### Strain along [100] under uniaxial stress and the volume per atom of KHF2 (I4/mcm)

At which strain along [100] under uniaxial stress does the volume per atom of KHF2 (I4/mcm) reach 12.194 Å³, within 0.005 Å³? Calculations with LDA in VASP answer this. The calculations can be done at -0.75, 0, +0.75 and +1.5 % only.

The search begins at 0 %, with a result of 12.134 Å³. A value that is too low calls for a change of setting. Since stretching a crystal usually gives it more volume, the change went toward +0.75 %. This gave 12.165 Å³. The last two runs suggest, on a straight line, about +1.45 %. So the next run is at +1.5 %, the nearest setting. It gives 12.195 Å³. The value falls within the tolerance. The search took three runs in all.